The task: among 9 crystals with the fluorite structure that contain hydrogen, find one with a bulk modulus of 40.59 GPa, give or take 5.00 GPa. Each candidate is calculated separately with PBE, using VASP. The table below lists the volume per atom of each candidate, known from earlier calculations.

```
candidate  volume per atom (Å³)
SnH2                     13.010
CaH2                     13.347
LuH2                     10.532
LaH2                     15.072
NbH2                      7.881
CrH2                      5.775
MoH2                      7.153
ErH2                     11.919
VH2                       6.221
```

This trend holds for crystals with the fluorite structure that contain hydrogen in earlier results: a larger volume per atom mostly comes with a lower bulk modulus. It helps us decide which candidate to try.

1. The first candidate is ErH2. Its bulk modulus comes out as 63.33 GPa.
2. Since the result exceeds the target, the next candidate has a larger volume per atom. This is SnH2 (13.010 Å³), which gives 38.43 GPa.

That is close enough. SnH2 gives 38.43 GPa, and the target of 40.59 GPa is met after two runs.